Finding a target band gap among crystals of space group Ama2

In this exercise I search 11 crystals of space group Ama2 for a band gap of 0.55 eV, within 0.10 eV, calculating one candidate at a time with PBEsol in GPAW. For the structures themselves I relied on a prior relaxation with r2SCAN.

The following table gives the known mean atomic mass of every candidate.

| candidate | mean atomic mass (u) |
|---|---|
| Sr2SnS4 | 60 |
| ZrZnCu2Se4 | 75 |
| Al2Ga2SbAs2P | 62 |
| ZnCuAgSnTe4 | 108 |
| SiGe | 50 |
| BaMgSe2O7 | 39 |
| SiO2 | 20 |
| BaHgGeSe4 | 104 |
| BaMgTe2O7 | 48 |
| BaMgS2O7 | 31 |
| ZnCu2GeTe4 | 97 |

To pick candidates, I rely on what earlier results show for crystals of space group Ama2: those with a higher mean atomic mass mostly have a smaller band gap.

My first calculation is for SiGe, which gives 0.36 eV.

This is too low, so I take a crystal with a lower mean atomic mass next: BaMgSe2O7, whose mean atomic mass is 39 u. It gives 0.63 eV.

It matches the target of 0.55 eV within the tolerance, so this is the crystal I was looking for.